The target is an electron affinity of 3.65 eV within 0.04 eV. Candidates are 15 films with (11-20) faces that contain germanium, calculated successively with PBEsol in GPAW.

From earlier calculations, the candidates have the following band gaps:

```
candidate            crystal structure                    film  band gap (eV)
GeSn2C(11-20)                      R3m                   3.9 Å            0.5
GeTe(11-20)                        R3m                   8.3 Å            0.5
Ge2Sn3C(11-20)                    P3m1                   4.1 Å            0.4
Mg3Zn5Ge2O10(11-20)                  –  8 Å, Ge at the surface            2.2
Si2GeSnC2(11-20)                  P3m1                   7.0 Å            0.0
Ge5Sn(11-20)                      P3m1         8.2 Å, H-capped            0.8
Si3Ge(11-20)                      P3m1         5.8 Å, H-capped            2.1
MgGeO3(11-20)                      R-3                   9.9 Å            2.6
SiGe2C(11-20)                     P3m1                   7.0 Å            0.2
Mg4SiGe(11-20)                    R-3m                  11.2 Å            0.2
Si2Ge(11-20)                      P3m1         5.8 Å, H-capped            1.4
Ge(11-20)                          R-3         6.2 Å, H-capped            1.1
SiGe3Sn2(11-20)                   P3m1         4.2 Å, H-capped            1.7
TaGe2Sb(11-20)                     R3m                   3.7 Å            0.5
Si3GeSn2(11-20)                   P3m1         6.2 Å, H-capped            1.4
```

The choice is guided by earlier results for films with (11-20) faces that contain germanium: those with a larger band gap mostly have a smaller electron affinity. The first candidate, TaGe2Sb(11-20), gives 4.41 eV. The value is too high. SiGe3Sn2(11-20), with a larger band gap (1.7 eV), gives 3.23 eV. This is too low, so a crystal with a smaller band gap follows: Ge5Sn(11-20) (0.8 eV), giving 3.67 eV. This crystal meets the target of 3.65 eV, ending the search after three runs.